# Finding a match for a specified volume per atom among crystals of space group C2

To find a crystal among 12 crystals of space group C2 whose volume per atom equals 28.00 Å³ within 0.60 Å³, we calculated the volume per atom candidate by candidate using r2SCAN in the unnamed code. For all candidates, the mean atomic mass is available in advance and is summarized below.

```json
[
  {"candidate": "Sn2CO6", "mean atomic mass (u)": 38.4},
  {"candidate": "LuInSi2O7", "mean atomic mass (u)": 41.6},
  {"candidate": "LaScSi2O7", "mean atomic mass (u)": 32.0},
  {"candidate": "K4TiCO6", "mean atomic mass (u)": 26.0},
  {"candidate": "MgZn3Te2Se2", "mean atomic mass (u)": 79.2},
  {"candidate": "Si5Sn7", "mean atomic mass (u)": 80.9},
  {"candidate": "Ge4Se7S", "mean atomic mass (u)": 72.9},
  {"candidate": "Mg2Ge2As3P", "mean atomic mass (u)": 56.2},
  {"candidate": "Si5C7", "mean atomic mass (u)": 18.7},
  {"candidate": "CaMg5N4", "mean atomic mass (u)": 21.8},
  {"candidate": "Zn2Si2As3P", "mean atomic mass (u)": 55.3},
  {"candidate": "Nb2Ag2N3F3", "mean atomic mass (u)": 50.1}
]
```

Earlier results for crystals of space group C2 link a higher mean atomic mass to a larger volume per atom in most cases, and this tendency served as a guide in choosing among them.

The first candidate, MgZn3Te2Se2, gives a volume per atom of 26.57 Å³. The value falls short of the target, and we therefore selected Si5Sn7, whose mean atomic mass of 80.9 u is higher. Its calculation gives 28.31 Å³. The crystal thus meets the target of 28.00 Å³ within the tolerance and is the one the search was aimed at.